**GaIn2P3 (P3m1) with the biaxial strain in the (0001) plane varied to match a required mean nearest-neighbour distance**

The exercise asked at which biaxial strain in the (0001) plane the mean nearest-neighbour distance of GaIn2P3 (P3m1) reached 2.5084 Å, within 0.0020 Å. Calculations with MACE-MPA-0 in MACE were used to answer it. Only -1, 0, +1 and +2 % were open to calculation, so the answer had to be chosen from among these values.

The search started with a run at 0 %, which gave 2.4885 Å. Given a value that was too low, and given that stretching a crystal usually moves its atoms apart, the search moved to +1 %. The calculation returned 2.4995 Å. According to a straight line through the two latest points, the target lay near +1.8 %. A run at +2 %, as close to this as possible, gave 2.5093 Å. With the result inside the tolerance around the target of 2.5084 Å, the search finished after three runs.